### Finding the pressure that gives HgPbS2 (R-3m) the lattice parameter c we want

We now use the unnamed code and LDA to find out at what pressure the lattice parameter c of HgPbS2 (R-3m) comes to 18.6588 Å, allowing a tolerance of 0.0300 Å. We are limited to a fixed set of settings here, namely 0, 2, 4, 6 and 8 GPa, so no other values can be chosen.

At 0 GPa, the first run comes out at 19.1646 Å. So far the value is too high. Since pressure usually shortens the lattice parameters, the next setting to try is 2 GPa, which gives 18.9930 Å. Using a linear estimate based on the last two runs, the target should lie at about 5.9 GPa. We try 6 GPa, the nearest available setting, which gives 18.6553 Å. That is close enough to the target of 18.6588 Å, and we can stop.

For reference, here are all of the runs from this example, in the order we made them.

```
pressure (GPa)    c (Å)
0               19.1646
2               18.9930
6               18.6553
```